**Finding the share of Cd replaced by Zn at which CdO (P6_3/mmc) reaches a target volume per atom**

Using the unnamed code with r2SCAN, we search for the share of Cd replaced by Zn that gives CdO (P6_3/mmc) a volume per atom of 15.264 Å³, accepting any result within 0.200 Å³ of this value. Within the present set of calculations, the setting can take only the values 0, 16.7, 50, 83.3 and 100 %, and values in between are not accessible.

The first run, at 16.7 %, gives 14.669 Å³. Because the value is too low and the direction of the change is not yet known, a second calculation is carried out at 50 %, giving 13.525 Å³.

The direction of the last step proved wrong, so a run on the other side, at 0 %, follows. It gives 15.320 Å³. This lies within the tolerance around the target of 15.264 Å³, so the search ends here after three runs.